Calculations with PBEsol in the unnamed plane-wave code were used to find at which biaxial strain in the (001) plane the volume per atom of BiBrO (Pnma) came to 21.846 Å³, within 0.030 Å³. Only the settings 0, +0.75, +1.5 and +2.25 % were open to calculation.

Starting at 0 %, the calculation returned 21.447 Å³. +0.75 % was tried next and gave 21.652 Å³. It had been chosen because the value was too low and because stretching a crystal usually gives it more volume.

A straight line through the last two runs reached the target at about +1.46 %. The nearest available setting, +1.5 %, gave 21.867 Å³. The target of 21.846 Å³ was thereby met within the tolerance, and the search ended after three runs.